## Finding the biaxial strain in its plane that gives W3Se2S4 (single layer) the wanted minimum direct gap

For W3Se2S4 (single layer), we search for the biaxial strain in its plane that gives a minimum direct gap of 1.69 eV, within 0.02 eV. Each run uses r2SCAN in VASP 6.6.1. We can run the calculations only at -1.2, 0, +1.2 and +2.4 %.

We begin with 0 %, which gives 1.84 eV. This is too high, and one run does not show which way to go, so we try -1.2 % next. It gives 2.01 eV.

From the last two runs, a linear estimate gives about +1.1 %. The nearest setting we can use is +1.2 %, and it gives 1.68 eV. That is within the tolerance, so no further runs are needed.